Lead-doped crystals: finding a match for a target substitution energy

We're looking among 11 lead-doped crystals for one with a substitution energy of 1.55 eV, to within 0.20 eV. We work through them one by one, using PBEsol in VASP. Let's start from what we have: the distance to the site's neighbours of every candidate, known from earlier calculations.

| candidate | crystal structure | defect | mean distance to neighbours (Å) |
|---|---|---|---|
| Ga2SbP | P3m1 | Pb-doped, cell of 36 atoms | 2.791 |
| BaSnO3 | cubic perovskite | Pb-doped, cell of 35 atoms | 2.936 |
| NaF | rock salt | Pb-doped, cell of 32 atoms | 2.530 |
| Al2InP3 | P3m1 | Pb-doped, −2.4% biaxial strain in the (0001) plane, cell of 24 atoms | 2.621 |
| Cu2Sb | P4/nmm | Pb-doped, cell of 24 atoms | 2.809 |
| ScTiN2 | P4/mmm | Pb-doped, cell of 32 atoms | 2.243 |
| LiTaO3 | R3c | Pb-doped, cell of 40 atoms | 2.514 |
| KLiTe | P4/nmm | Pb-doped, +1.5% biaxial strain in the (001) plane, cell of 24 atoms | 3.147 |
| In2Au2SnSb | Pmm2 | Pb-doped, cell of 24 atoms | 3.198 |
| Li5In4 | P-3m1 | Pb-doped, cell of 36 atoms | 3.152 |
| NaScO2 | R-3m | Pb-doped, +4.5% biaxial strain in the (0001) plane, cell of 28 atoms | 2.590 |

Here's a helpful pattern: among lead-doped crystals, the distance to the site's neighbours and the substitution energy tend to move in opposite directions. A larger distance to the site's neighbours mostly means a lower substitution energy.

1. Our first calculation is for Pb-doped Cu2Sb, and it gives 0.48 eV.
2. This is too low. A crystal with a smaller distance to the site's neighbours is next. This is Pb-doped Al2InP3, with a distance to the site's neighbours of 2.621 Å. It gives 1.63 eV.

That's within the tolerance of the target, so we have found our crystal.